# Search among films that contain boron for a target ionisation energy

Which of 15 films that contain boron has an ionisation energy of 5.07 eV, within 0.04 eV? Candidates were calculated one at a time with PBEsol in GPAW 26.7.0.

Earlier calculations had already given the mean nearest-neighbour distance of every candidate. These values are listed below.

| candidate | crystal structure | film | mean nearest-neighbour distance (Å) |
|---|---|---|---|
| CsBSe3(001) | P2_1/c | 5.9 Å | 2.30 |
| B3AsP2(11-20) | P3m1 | 6.5 Å | 1.93 |
| Al2B3P5(010) | Cm | 3.4 Å | 1.96 |
| B2PN(11-20) | R3m | 5.8 Å | 1.57 |
| InBP2(11-20) | R3m | 3.6 Å | 2.04 |
| BP(10-10) | wurtzite | 5.5 Å | 1.88 |
| CuBS2(110) | I-42d | 5.3 Å | 1.95 |
| B2SbAs(11-20) | R3m | 8.9 Å | 2.09 |
| NaBF4(001) | Cmcm | 3.4 Å | 1.57 |
| InBAs2(11-20) | R3m | 3.8 Å | 2.15 |
| AlB3As2P2(010) | Cm | 8.5 Å | 2.03 |
| AlBP2(11-20) | P3m1 | 7.0 Å | 2.04 |
| BAs(110) | zinc blende | 10.1 Å | 2.04 |
| VBS4(100) | I-4 | 10.1 Å | 1.94 |
| AlBBiAs(11-20) | R3m | 5.9 Å | 2.14 |

The choice was guided by earlier results for films that contain boron, in which a larger mean nearest-neighbour distance mostly went with a lower ionisation energy.

For NaBF4(001), the first candidate, the ionisation energy came out as 9.04 eV.

Since the value exceeded the target, CsBSe3(001), with its larger mean nearest-neighbour distance of 2.30 Å, was taken next, giving 4.58 eV.

A straight line through the last two results put the target at a mean nearest-neighbour distance of about 2.22 Å. Of the candidates left, InBAs2(11-20) came nearest, at 2.15 Å, and gave 5.33 eV.

The search ended without a match. From the results so far and the rule that guided the search, the wanted crystal was expected to have a mean nearest-neighbour distance between 2.15 Å and 2.30 Å, but none of the untried candidates fell in that range. The closest result was that of InBAs2(11-20), at 5.33 eV.